Target lattice parameter c of Te (P3_121): search over the share of Te replaced by Se

The lattice parameter c of Te (P3_121) is to be brought to 5.8868 Å, within 0.0300 Å, by choosing the share of Te replaced by Se. Calculations use PBEsol in GPAW 26.7.0. Only the settings 0, 16.7, 66.7, 83.3 and 100 % are available for calculation.

Run 1 is at 66.7 % and gives 5.4116 Å. The value is too low. The direction is not yet known, so a further run is made at 100 %. It yields 5.1273 Å.

A linear estimate gives about 11 %. The nearest setting that can be used is 16.7 %. It gives 5.8279 Å. The change was in the right direction but too small. A run further on, at 0 %, gives 5.9560 Å. The search ends without a setting that meets the tolerance. The two neighbouring settings 0 % and 16.7 % bracket the target of 5.8868 Å. Their results both lie outside the tolerance. The closest result is 5.8279 Å, obtained with 16.7 %. Interpolating linearly between them gives about 9 %.